**A search of crystals with the Heusler structure by minimum optical phonon frequency**

Among 13 crystals with the Heusler structure, I searched for one with a minimum optical phonon frequency of 128.48 cm⁻¹, within 4.00 cm⁻¹. The calculations used PBEsol in the unnamed plane-wave code, one candidate per run. The mean nearest-neighbour distance of every candidate is already known from earlier calculations. I have listed them below.

\begin{tabular}{lr}
\hline
candidate & mean nearest-neighbour distance (Å) \\
\hline
LiCo2Sn & 2.534 \\
Ni2ReSn & 2.606 \\
TaNb2W & 2.803 \\
AlNiCu2 & 2.471 \\
TaRuGe2 & 2.690 \\
TiTaNb2 & 2.819 \\
AuPd2Sn & 2.776 \\
CrCo2Ge & 2.451 \\
TaW2Mo & 2.749 \\
MnRh2Sn & 2.687 \\
MgScCu2 & 2.731 \\
Ti2NbPt & 2.721 \\
VRuGe2 & 2.626 \\
\hline
\end{tabular}

Earlier results for crystals with the Heusler structure show that those with a larger mean nearest-neighbour distance mostly have a lower minimum optical phonon frequency. I used that to choose among the candidates.

TaNb2W came first. Its minimum optical phonon frequency is 146.43 cm⁻¹. Too high, so I picked TiTaNb2, whose mean nearest-neighbour distance is larger at 2.819 Å. Its result is 132.05 cm⁻¹. So this is the crystal that meets 128.48 cm⁻¹.